**A search of crystals that contain cadmium for a target maximum zone-centre phonon frequency without LO shift**

The task is to find, among 12 crystals that contain cadmium, a crystal whose maximum zone-centre phonon frequency without LO shift is 124.4 cm⁻¹, allowing a deviation of 10.0 cm⁻¹. We calculate the candidates one after another with PBEsol in the unnamed code. The following table gives the bulk modulus for every candidate. These values were obtained in earlier calculations.

```
candidate,bulk modulus (GPa)
Cd4TeSe2S (Pm),50.45
Cd4Te2SeS (P3m1),46.88
CdPb2SeS2 (P-3m1),64.51
Zn3CdO4 (Pmm2),132.90
Cd4SeS3 (P3m1),58.57
BeCd2Se3 (P3m1),56.02
AlCdNO (Pmc2_1),147.66
SrCd2Ag (P4/mmm),46.95
CdAg2GeTe4 (I-42m),46.82
CdAg2Au (P-3m1),118.23
CdCuSi (P6_3/mmc),89.53
CdPbO3 (R-3),124.58
```

Earlier results for crystals that contain cadmium show that those with a higher bulk modulus mostly have a higher maximum zone-centre phonon frequency without LO shift. We use this trend to guide our choice.

A first calculation is made for CdCuSi. The result is 313.4 cm⁻¹.

Because this is too high, the next run is for SrCd2Ag, a crystal with a lower bulk modulus (46.95 GPa). It yields 118.0 cm⁻¹.

This crystal therefore meets the target of 124.4 cm⁻¹, and the search is complete. It took two runs.